**Search for the biaxial strain in the (11-20) plane that gives AgInTe2 (R3m) the wanted density**

Calculations with AM05 (SIESTA 5.4.2) were used to establish which biaxial strain in the (11-20) plane brings the density of AgInTe2 (R3m) to 7.32 g/cm³, with a tolerance of 0.01 g/cm³. Runs are restricted to -2.4, -1.6, -0.8 and 0 %.

At 0 %, the initial value is 7.28 g/cm³. It is known that stretching a crystal usually lowers its density. With the current value too low, -0.8 % is chosen next and yields 7.32 g/cm³. This meets the target: at -0.8 % the value is 7.32 g/cm³, after two runs in total.